**Search for a prescribed elastic constant C13 among crystals that contain silver**

PET-MAD-S 1.6 calculations in UPET 0.3.1, one candidate at a time, are used to find which of 14 crystals that contain silver reaches an elastic constant C13 of 69 GPa within 3 GPa. Earlier calculations give the formation energy of each candidate:

```
candidate	formation energy (eV/atom)
LaAg3B2 (P6/mmm)	0.40
K5AgTe3 (P-62m)	-0.98
AgPdSnSb (P3m1)	-0.21
Ag2BrF (P4/mmm)	-0.77
Cu2AgAuSn2 (I4mm)	0.03
CuAg2Sn (P3m1)	0.21
BeAg2PbS4 (I-42m)	-0.44
Ca3Ag3AsP2 (P-62m)	-0.89
LiAgCl2 (P4/mmm)	-1.34
AlCuAg (P3m1)	0.01
CsAgClF (P4/mmm)	-1.47
LiAgH3 (R3c)	0.11
La2InAgSb4 (P-4m2)	-0.78
LiAl2AgTe4 (I-4)	-0.67
```

Guided by earlier results, in which crystals that contain silver with a higher formation energy mostly show a higher elastic constant C13, the search proceeds accordingly.

We start with LiAgH3, whose elastic constant C13 comes out as 34 GPa. The value is too low. LaAg3B2, with a higher formation energy (0.40 eV/atom), gives 91 GPa. Linear estimation suggests a formation energy of about 0.29 eV/atom. Among those left, CuAg2Sn (0.21 eV/atom) is closest, with a result of 67 GPa. This crystal is the one sought, and the search ends.